### Selecting from crystals of space group Cm a crystal with a wanted volume per atom

Among 10 crystals of space group Cm, we seek a volume per atom of 26.072 Å³, within 0.500 Å³. Each trial is one MACE-MPA-0+D3(BJ) calculation in MACE 0.3.16.

Known beforehand is the mean atomic mass of every candidate:

```
candidate      mean atomic mass (u)
MnCdS2                        57.87
Hf4Se5S3                     100.42
Zn4Cd4Te7S                   102.28
Ga5InTe5Se                    98.37
ScZn2Al3O8                    27.48
Mg2Cd6TeSe4S3                 78.92
WMo2S6                        63.12
Zn5Te3Se2                     86.76
ZnSn5O6                       62.91
Sb4TeSe4O                     94.65
```

For crystals of space group Cm, earlier results show that those with a higher mean atomic mass mostly have a larger volume per atom, so the choice follows mean atomic mass.

First, WMo2S6. Its volume per atom comes out as 17.600 Å³.

Too low, so the next pick has a higher mean atomic mass: Sb4TeSe4O, 94.65 u, giving 25.995 Å³.

The search ends here: this crystal is the one sought, after two runs.